## Tuning the volume per atom of Al2SbP (P-4m2) by strain along [001] under uniaxial stress

This section finds, by LAK calculations in VASP, the strain along [001] under uniaxial stress at which the volume per atom of Al2SbP (P-4m2) comes within 0.01 Å³ of 25.44 Å³. Calculations are available only at -0.75, 0, +0.75 and +1.5 %.

The search begins at 0 % with a result of 25.36 Å³.

It is known that stretching a crystal usually gives it more volume. As the value so far is too low, the search continued with +0.75 %. The result was 25.44 Å³. This satisfies the tolerance for the target value 25.44 Å³, and the search ends after two runs.